# Tuning the lattice parameter c of CdAg (CsCl type) by share of Cd replaced by Li

We seek the share of Cd replaced by Li that brings the lattice parameter c of CdAg (CsCl type) to 5.742 Å, within 0.020 Å, using PBEsol calculations in VASP. Restriction: the setting is limited to 0, 33.3, 66.7 and 100 %.

First result, at 66.7 %, is 5.541 Å. Since the value is too low and one run cannot show the direction, the next run is at 0 %. It gives 5.753 Å.

This is close enough to the target, and the search ends here after two runs. Exact value 5.742 Å: at about 3.5 %, by interpolation between runs.